## Screening of crystals that contain titanium by maximum zone-centre phonon frequency without LO shift

Using r2SCAN in VASP, the maximum zone-centre phonon frequency without LO shift of 8 crystals that contain titanium is calculated one candidate at a time until one lies within 20 cm⁻¹ of 299 cm⁻¹. The table below lists the volume per atom of each candidate from earlier calculations.

```
candidate         structure  volume per atom (Å³)
TiSi3C4                Amm2                 11.03
TiTaRu2             Heusler                 15.12
TiVO3      cubic perovskite                 11.08
TiCo2Ge             Heusler                 12.23
TiMo                   Cmmm                 15.86
ThTiB4                 Cmmm                 11.44
TiCo2Ir              P4/mmm                 12.28
TiPt              CsCl type                 15.85
```

Since earlier results for crystals that contain titanium mostly pair a larger volume per atom with a lower maximum zone-centre phonon frequency without LO shift, the candidates are chosen accordingly. The search begins with TiCo2Ir. Its maximum zone-centre phonon frequency without LO shift is 267 cm⁻¹. The value is too low, so we turn to TiCo2Ge, whose volume per atom is smaller at 12.23 Å³. Its result is 269 cm⁻¹. This is too low, so a crystal with a smaller volume per atom is next: ThTiB4, with a volume per atom of 11.44 Å³. It gives 839 cm⁻¹. After three runs, the search was closed without finding the sought crystal. The results indicate that a match requires volume per atom from 11.44 Å³ to 12.23 Å³. None of the candidates not yet computed lies within these bounds. The best result was 269 cm⁻¹, obtained for TiCo2Ge.